MgO (rock salt), minimum direct gap. Want 5.8 eV, within 0.1 eV. Will scan biaxial strain in the (111) plane. SCAN calculations in GPAW. Structures were relaxed beforehand with a different method, PBEsol. Settings are limited to -1, 0, +1 and +2 %. Other values cannot be run.

First run at 0 %: 5.6 eV.

Too low. One run does not show which way to go. Second run at −1 %: 5.8 eV.

That is within the tolerance. We stop here.